Screening crystals of four elements for a target effective electron mass

The question here is which of 10 crystals of four elements has an effective electron mass of 1.34 mₑ, to within 0.04 mₑ. I calculated the effective electron mass of the candidates one after another with optB88-vdW, using VASP 6.6.1. Before these calculations, I had relaxed all structures with PBEsol.

Table 1 lists the band gap of each candidate, taken from earlier calculations.

```json
[
  {"candidate": "CsRbHfF6", "structure": "P3m1", "band gap (eV)": 7.42},
  {"candidate": "ScGaCu2O4", "structure": "P-3m1", "band gap (eV)": 1.19},
  {"candidate": "BaCaTi2O6", "structure": "P4/mmm", "band gap (eV)": 1.84},
  {"candidate": "Ca2ZrSnO6", "structure": "I4/m", "band gap (eV)": 4.27},
  {"candidate": "CsRbZrF6", "structure": "P3m1", "band gap (eV)": 7.08},
  {"candidate": "BaZrB2O6", "structure": "R-3", "band gap (eV)": 4.43},
  {"candidate": "Sr3ZrTi2O9", "structure": "P-3m1", "band gap (eV)": 2.23},
  {"candidate": "Y2Al3Ga3N8", "structure": "Pm", "band gap (eV)": 2.37},
  {"candidate": "HfZn2SnO6", "structure": "R3", "band gap (eV)": 2.77},
  {"candidate": "NaInPI", "structure": "R3m", "band gap (eV)": 0.80}
]
```

The choice of candidates was guided by earlier results for crystals of four elements, in which a larger band gap was mostly accompanied by a larger effective electron mass.

The first candidate was Sr3ZrTi2O9, for which I obtained an effective electron mass of 0.62 mₑ.

Since the result is below the target, the next candidate was Ca2ZrSnO6, with a larger band gap of 4.27 eV. This gave 0.57 mₑ.

The calculation for Ca2ZrSnO6 departs from the rule of thumb, moving away from the target. Other factors besides the band gap evidently play a role. I proceeded with the search. With the result too low, I selected CsRbZrF6, which has a larger band gap of 7.08 eV. It yielded 3.57 mₑ.

Drawing a straight line through the two most recent points, I expect the target at a band gap of roughly 4.99 eV. I therefore calculated BaZrB2O6, whose band gap of 4.43 eV is the closest left, and obtained 1.35 mₑ.

This crystal is therefore the one I was looking for.